The question addressed here is at which pressure the density of ScGaN2 (P4/mmm) reaches 5.896 g/cm³, within 0.010 g/cm³, and calculations with GPAW 26.7.0 at the r2SCAN level are used to answer it. Because runs can be performed only at 0, 3, 6 and 12 GPa, the discussion that follows is confined to these settings.

The first run, at 0 GPa, gives 5.622 g/cm³. The result so far was too low, and since pressure raises the density, the next run used 6 GPa, which gave 5.768 g/cm³. On a linear estimate the target lies at about 11.3 GPa, and at 12 GPa, the nearest setting available, one obtains 5.903 g/cm³. The result is therefore close enough to the target, and the search concluded after three runs.